**Tuning the volume per atom of ZrHfO4 (P-4m2) by biaxial strain in the (001) plane**

Goal: a volume per atom of 11.22 Å³ for ZrHfO4 (P-4m2), within 0.03 Å³, set by biaxial strain in the (001) plane. All runs are PBE calculations in CP2K 2026.2. The answer must come from runs at -3, -2, -1 and 0 %, since these are the only settings that can be computed.

At 0 %, the result is 11.39 Å³. Stretching a crystal usually gives it more volume. As the value is too high, -1 % is the next setting to try. It gives 11.21 Å³. This is close enough to 11.22 Å³. The search is complete. Exactly 11.22 Å³ corresponds to roughly -0.94 %, by interpolation between the runs.